Calculations with LDA (VWN) in FLEUR MaX-R8.1 are made for one candidate after another, to find which of 8 films with (110) faces has a maximum atomic spin moment of 3.459 μB within 0.030 μB. Structural relaxation had been carried out earlier with PBE, not with the method of these calculations. From earlier calculations, the candidates have the following values of density of states near the Fermi level.

```
candidate     crystal structure                    film  DOS within 0.2 eV of the Fermi level (states/eV per atom)
MnBiSb3(110)                  –  8 Å, Bi at the surface                                                       0.66
MnFeNi2(110)               Pmmm                   8.3 Å                                                       0.88
FeRu(110)             CsCl type                  10.5 Å                                                       1.50
FeCo(110)             CsCl type                  12.1 Å                                                       0.75
MnSb4(110)                    –  8 Å, Sb at the surface                                                       0.59
Fe2NiRu(110)             P4/mmm                   6.3 Å                                                       1.86
MnAlAu2(110)            Heusler                   4.5 Å                                                       0.53
NiPt(110)                P4/mmm                   7.7 Å                                                       1.77
```

Earlier results for films with (110) faces show that those with a higher density of states near the Fermi level mostly have a smaller maximum atomic spin moment. This guides the choice of candidates.

The calculation for NiPt(110), the first candidate, gives a maximum atomic spin moment of 0.743 μB.

This is too low, so a crystal with a lower density of states near the Fermi level is taken next: MnAlAu2(110), whose density of states near the Fermi level is 0.53 states/eV per atom. It gives 4.104 μB.

By a linear estimate from the last two results, the target corresponds to a density of states near the Fermi level of about 0.77 states/eV per atom. The nearest remaining candidate is FeCo(110), at 0.75 states/eV per atom. It gives 2.834 μB.

From a straight line through the last two points, a density of states near the Fermi level of about 0.64 states/eV per atom is expected to meet the target. MnBiSb3(110) comes closest at 0.66 states/eV per atom and gives 3.458 μB.

This crystal fulfils the requirement. No further candidates are examined.